# The pressure at which SmO (rock salt) reaches a desired density of states near the Fermi level

At which pressure does the density of states near the Fermi level of SmO (rock salt) reach 3.252 states/eV per atom, within 0.010 states/eV per atom? Calculations with PBE in VASP answer this. Only the settings 0, 3, 6 and 12 GPa are available for calculation.

The first run, at 0 GPa, gives 3.366 states/eV per atom.

No setting lies past the first one, and that first run gives a value that is too high. The search therefore turns to the remaining side and tries 6 GPa, which produces 3.258 states/eV per atom. That is within the tolerance, so the search stops here.